For Al3GaIn2N6 (Cm), the biaxial strain in the (001) plane is sought that brings the mean nearest-neighbour distance to 1.947 Å, within 0.001 Å, using PET-MAD-S 1.6 calculations in UPET 0.3.1. Only the settings -1.5, -0.75, 0, +0.75 and +1.5 % can be computed.

The search starts at 0 %, which gives 1.938 Å.

The current value is too low, and stretching a crystal usually moves its atoms apart. This points to +1.5 % as the next setting. It gives 1.948 Å.

The result lies close enough to 1.947 Å, within the tolerance, and the search is complete.

Interpolating between the runs places exactly 1.947 Å at about +1.350 %.